Selection of a crystal with a specified density from crystals that contain lanthanum

The question addressed was which of 11 crystals that contain lanthanum attains a density of 4.187 g/cm³, within 0.200 g/cm³. The density was calculated successively for single candidates, using PBE with VASP. The following table lists the candidates together with their known mean atomic mass.

```
candidate,mean atomic mass (u)
La2S (I4/mmm),103.29
La5N (P6/mmm),118.09
LaF5 (P-6m2),38.98
La3Si2O (P6/mmm),81.48
LaW3F (Pm-3m),141.89
La3Hf2C4 (P6/mmm),91.31
LaTe4 (Im-3m),129.86
LaBi (rock salt),173.94
NaLaMnMoO6 (P1),40.88
La2SiF (P4/nmm),81.23
La2Y2O (I4mm),94.33
```

For crystals that contain lanthanum, it was found earlier that the density is mostly higher where the mean atomic mass is higher. This trend is used in selecting candidates.

La2Y2O was calculated first, yielding a density of 5.240 g/cm³.

A result above the target was obtained, so La2SiF was selected, having a lower mean atomic mass of 81.23 u. The calculation gave 4.294 g/cm³.

The target of 4.187 g/cm³ is thus met within the tolerance, and the search is concluded after two runs.